Which biaxial strain in its plane gives PbO (single layer) a band gap of 2.55 eV? The tolerance is 0.01 eV. Runs with PBE in VASP settle this. Only the settings -0.5, 0, +0.5 and +1 % are available for runs.

The search starts at 0 %. The value there is 2.50 eV. This is too low. One run does not show which way to go. A second run at -0.5 % gives 2.54 eV. This value counts as a match for the target of 2.55 eV. The search ends here.